At what biaxial strain in the (0001) plane does the band gap of Si5PbN8 (R-3m) reach 0.83 eV, within 0.01 eV? We answer this with LDA calculations in SIESTA. Prior to these calculations, the structures were relaxed with PBEsol. Runs are limited to 0, +1.5, +3 and +4.5 %, and no intermediate settings are available.

The initial calculation at 0 % yields 0.87 eV.

At the extreme setting used first, the value was too high. Settings on one side are therefore the only ones left, and +3 % was tried next. It gave 0.75 eV.

The last two results define a straight line that meets the target at about +1.0 %. At +1.5 %, the nearest setting available, the value is 0.83 eV.

This lies within the tolerance, and the search is complete after three runs in total.